The aim is to find the biaxial strain in the (001) plane at which Hg3Bi2S2Cl8 (C2/m) has a mean nearest-neighbour distance of 2.5845 Å, within 0.0005 Å. The mean nearest-neighbour distance is calculated with r2SCAN+D3(BJ) in GPAW. The available settings are limited to -3, -2, -1 and 0 %.

At 0 %, the first run yields 2.5878 Å. So far the value is too high. The next setting, -2 %, is chosen on the side indicated by the fact that stretching a crystal usually moves its atoms apart, and it gives 2.5812 Å. A straight line through the two latest runs meets the target at roughly -1.0 %. The next run is therefore at -1 %, the nearest available setting, giving 2.5846 Å. This meets the target of 2.5845 Å within the tolerance, and no further runs are needed.